Strain along [0001] under uniaxial stress as a means of fixing the transverse strain of Al2O3 (R3m)

This experiment determines, with PBEsol in Quantum ESPRESSO 7.5, the strain along [0001] under uniaxial stress at which Al2O3 (R3m) has a transverse strain within 0.04 % of -0.38 %. The available settings are limited to -2.4, -1.2, +1.2 and +2.4 %, and each run uses one of these.

An initial run at -2.4 % returns 0.44 %.

The current result is too high. It is known that a crystal that is stretched in one direction usually shrinks across it, so the search moves to +1.2 %, where the value is -0.19 %.

A straight line through the last two runs reaches the target at about +2.3 %. The nearest available setting is +2.4 %, which gives -0.36 %.

That lies within the tolerance, and no further runs are needed.